Runs with r2SCAN+rVV10 in VASP were carried out on MnS (NiAs type) to find the pressure that gives a maximum atomic spin moment of 4.105 μB, within 0.030 μB. Prior to these calculations, all structures were relaxed with PBE. The runs are limited to 0, 3, 6 and 9 GPa, and no other settings can be calculated.

A first run was made at 0 GPa, giving 4.220 μB. As the value from the first run, made at the edge of the available settings, was too high, only settings on one side are left to be considered. The run with 6 GPa gives 3.960 μB. Drawing a straight line through the last two results gives about 2.7 GPa for the target. At 3 GPa, the nearest setting available, 4.126 μB was found. This agrees with the target of 4.105 μB within the tolerance. The search is therefore completed, after three runs.